I looked for the biaxial strain in the (111) plane that gives CdSe (zinc blende) a volume per atom of 28.595 Å³, allowing 0.040 Å³ either way. The calculations use PET-MAD-S 1.6+D3(BJ) in UPET. The available runs cover 0, +0.8, +1.6 and +2.4 % and nothing in between.

The first run, at 0 %, gives 28.363 Å³. At this point the value was too low, and it is known that stretching a crystal usually gives it more volume. Following that, I tried +0.8 %, which gave 28.608 Å³. This lies close enough to the target of 28.595 Å³, and I stopped after two runs.